Finding the strain along [100] under uniaxial stress that gives Ge4PbO9 (C2) the wanted band gap

The task is to find the strain along [100] under uniaxial stress that brings the band gap of Ge4PbO9 (C2) to 4.287 eV, within 0.006 eV, using r2SCAN in GPAW. Our options for the calculation are 0, +1.2, +2.4 and +3.6 %. Any answer has to be one of these.

We start at 0 % and get 4.320 eV. Look at where we started: an end of the range, and the value was already too high. Only one direction is left, so we go to +2.4 %, which gives 4.247 eV.

A linear estimate from the last two runs points to about +1.1 %. Taking the nearest available setting, +1.2 %, we get 4.285 eV. Here the result is inside the tolerance, and the search is done after three runs.